The density of AlRu (CsCl type) should come to 8.264 g/cm³, within 0.008 g/cm³. The strain along [001] under uniaxial stress that achieves this is sought with LDA in SIESTA. Runs are possible only at -4.5, -3, -1.5 and 0 %.

A first calculation at 0 % returns 8.203 g/cm³.

Current value: too low. It is known that stretching a crystal usually lowers its density. Accordingly, -3 % comes next and gives 8.289 g/cm³.

From the last two runs, a linear estimate gives roughly -2.1 %. -1.5 % is the nearest setting on offer, and it yields 8.250 g/cm³.

Between -3 % and -1.5 %, two neighbouring settings, the result passes 8.264 g/cm³. Neither is close enough. -1.5 % is nearest, with 8.250 g/cm³. By a straight line, the target would be reached at about -2.0 %.